How the pressure sets the lattice parameter c of Ca2VN3 (C2/c)

The question is simple: for which pressure does the lattice parameter c of Ca2VN3 (C2/c) come to 11.564 Å, within a margin of 0.009 Å? Calculations with MACE-MPA-0 in MACE 0.3.16 supply the answer. Any answer has to come from a short list, since runs are available at 0, 2, 4 and 6 GPa and nowhere in between.

The first run, at 0 GPa, gives 11.736 Å. At this point the value is too high. It is well established that pressure usually shortens the lattice parameters, so 4 GPa is the sensible next step. It gives 11.615 Å. On a straight line through the last two points, the target falls at about 5.7 GPa. The closest setting we can use is 6 GPa, and it yields 11.560 Å. The result is within the tolerance, so the search finishes after three runs.